## Locating a prescribed minimum direct gap among crystals of three elements

Task: among 9 crystals of three elements, find one with a minimum direct gap of 6.278 eV (tolerance 0.200 eV). Method: TASK, in VASP, one candidate per run. Structural relaxation was done separately, with HSE06+D3. Candidates and their known mean atomic mass:

```
candidate        mean atomic mass (u)
Te6H2C7 (P-1)                    56.8
H3CF (P2_1/c)                     6.8
ScNbF8 (Amm2)                    29.0
H7C11N (P2_1/c)                   8.1
FeC5O5 (C2/c)                    17.8
Sb2TeSe2 (R-3m)                 105.8
Sb2TeSe2 (R3m)                  105.8
SeCO (R3m)                       35.7
CSO (R3m)                        20.0
```

Trend for crystals of three elements from earlier results: higher mean atomic mass, mostly smaller minimum direct gap. The candidates are chosen accordingly. For Sb2TeSe2 (R-3m), the first candidate, the minimum direct gap is 1.007 eV. Below the target, so the choice moves to a lower mean atomic mass. SeCO (35.7 u) gives 5.393 eV. A straight line through the last two results puts the target at a mean atomic mass of about 21.6 u. Nearest among those left: CSO (20.0 u), which gives 6.141 eV. The result matches the target 6.278 eV, so this is the crystal looked for. The search stops after three runs.